I looked among 10 crystals of space group R3m that contain oxygen for a band gap of 6.699 eV, within 0.100 eV. The band gap was calculated for one candidate after another, with PBE0@PBE in GPAW. I had relaxed the crystal structures with r2SCAN before these calculations.

The known mean atomic mass of the candidates is as follows.

| candidate | mean atomic mass (u) |
|---|---|
| NaCNO | 16.25 |
| KPO3 | 23.61 |
| AgNO3 | 33.97 |
| AgCNO | 37.47 |
| KNbO3 | 36.00 |
| Al2O3 | 20.39 |
| AgPO3 | 37.37 |
| AlBiO3 | 56.79 |
| LiCNO | 12.24 |
| AgAsO3 | 46.16 |

I relied on a trend seen in earlier results for crystals of space group R3m that contain oxygen: where the mean atomic mass is higher, the band gap mostly falls.

1. I started with AgAsO3, which gives 2.858 eV.
2. Too low, so I looked for a lower mean atomic mass and took LiCNO (12.24 u). The result is 7.054 eV.
3. The linear estimate from the last two results is a mean atomic mass of about 15.11 u. Among the remaining crystals, NaCNO with 16.25 u is nearest, and its result is 6.708 eV.

The candidate NaCNO gives 6.708 eV and meets the target of 6.699 eV, after three runs.